This search looks for the biaxial strain in the (0001) plane that brings the volume per atom of TiSiC2 (P3m1) to 11.545 Å³ within 0.030 Å³. All runs use r2SCAN in GPAW 26.7.0. For now, the runs are limited to the settings -1, 0, +1 and +2 %.

At 0 %, the first result is 11.720 Å³. At present the value is too high. Physics tells us that stretching a crystal usually gives it more volume, so −1 % comes next. Its result is 11.551 Å³. The search is complete after two runs, since the value meets the tolerance.